The Fermi velocity of TiN (rock salt) as a function of pressure

The aim here is to find the pressure that gives TiN (rock salt) a Fermi velocity of 7.323 ×10⁵ m/s, within 0.008 ×10⁵ m/s. I ran the calculations with r2SCAN in the unnamed code. The available settings are 0, 1.5, 3 and 4.5 GPa. No runs are possible between or beyond these values.

The first run, at 0 GPa, gave 7.266 ×10⁵ m/s.

The first run, made at the limit of the available settings, produced a value that was too low. All remaining candidates therefore lay on one side of it, and of these I took 1.5 GPa, which gave 7.307 ×10⁵ m/s.

The direction was right, but the step was too short, so the next run was at 3 GPa. It gave 7.348 ×10⁵ m/s.

No setting met the tolerance. The target of 7.323 ×10⁵ m/s lies between the results for 1.5 GPa and 3 GPa, which are neighbouring settings, but neither result is close enough. The closer of the two is 1.5 GPa, at 7.307 ×10⁵ m/s. A straight line between the two results reaches the target at about 2.1 GPa.